### Search for a wanted minimum direct gap among crystals of space group Cm

Out of 12 crystals of space group Cm, one with a minimum direct gap of 1.697 eV is wanted, within 0.060 eV. The minimum direct gap of each candidate is calculated separately, with HSE06@PBE in GPAW 26.7.0. Structural relaxation was done in advance with r2SCAN, and these calculations start from the relaxed structures.

The table below lists the mean atomic mass of each candidate, which is already known.

| candidate | mean atomic mass (u) |
|---|---|
| Cd4TeSeS2 | 90.04 |
| Al4GaB3P8 | 28.62 |
| MgSiO3 | 20.08 |
| CdHgS2 | 94.28 |
| Ga3InAs2P2 | 66.97 |
| Al4Ga2Sb5As | 77.59 |
| Ge8Te5Se3 | 91.00 |
| Al4AsP3 | 34.47 |
| Rb2Au2I5Cl | 123.48 |
| Al4GaB3As8 | 50.59 |
| AlB3P2N2 | 18.67 |
| Si7SnC8 | 25.71 |

For crystals of space group Cm, earlier results indicate that the minimum direct gap is mostly smaller where the mean atomic mass is higher. The choice of candidates follows this trend.

1. First, Rb2Au2I5Cl is calculated, giving 1.134 eV.
2. That is too low. A candidate with a lower mean atomic mass is needed, so CdHgS2 (94.28 u) comes next and gives 1.178 eV.
3. Since the value is too low, the next choice is Ga3InAs2P2, with a lower mean atomic mass of 66.97 u. The result is 1.457 eV.
4. A linear estimate from the last two results places the target near a mean atomic mass of 43.48 u. The closest remaining candidate is Al4GaB3As8 (50.59 u), which gives 1.218 eV.
5. For Al4GaB3As8, the value moved away from the target rather than toward it. The mean atomic mass is therefore not all that counts, and the search goes on. Since the value is too low, the next choice is Al4GaB3P8, with a lower mean atomic mass of 28.62 u. The result is 1.658 eV.

That value is close enough to 1.697 eV, so this crystal is the one sought, found after five runs.